Identification of a crystal with a specified maximum zone-centre phonon frequency without LO shift among crystals of space group I4mm that contain copper

A crystal with a maximum zone-centre phonon frequency without LO shift of 193.8 cm⁻¹, within a tolerance of 5.0 cm⁻¹, is sought among 12 crystals of space group I4mm that contain copper. Calculations are performed one crystal at a time, with PBEsol in the unnamed plane-wave code. For each candidate, the bulk modulus has been obtained in earlier calculations. These values are listed here.

| candidate | bulk modulus (GPa) |
|---|---|
| NiCuSn | 138 |
| BaCuGe3 | 70 |
| AlCoCu | 175 |
| SrCuGe3 | 73 |
| BaCuSn3 | 56 |
| AlCuRu | 189 |
| BaGa3Cu | 61 |
| ZrTaCu | 149 |
| BaAl3Cu | 62 |
| ZrHfCu | 124 |
| TiAlCu | 134 |
| InNiCu | 141 |

For crystals of space group I4mm that contain copper, earlier results indicate that the maximum zone-centre phonon frequency without LO shift is mostly higher where the bulk modulus is higher. The candidates are chosen on this basis.

Starting with NiCuSn, a value of 222.2 cm⁻¹ was obtained. As the last result is too high, ZrHfCu, with a lower bulk modulus (124 GPa), was calculated next and gave 191.7 cm⁻¹. The target of 193.8 cm⁻¹ is thereby met within the tolerance, and this crystal is identified as the one sought.